## Finding the thickness of a film with (110) faces that gives InAs (zinc blende) a chosen minimum direct gap

Our target is a minimum direct gap of 1.575 eV for InAs (zinc blende), within 0.040 eV. We vary the thickness of a film with (110) faces and calculate each setting with PBE+D3 in Quantum ESPRESSO. Before these calculations, we relax the crystal structures with PBEsol. Here the calculation accepts only a few settings, namely 4.3, 6.5, 8.6 and 10.8 Å.

The first run, at 10.8 Å, gives 0.662 eV. Our first choice is the setting at one end of the range, and the result is too low. Only one side is left to search. We continue with 6.5 Å, which gives 0.877 eV. The direction is right and the step too short, so we continue to 4.3 Å and obtain 1.553 eV. With this value inside the tolerance, the search is complete after three runs.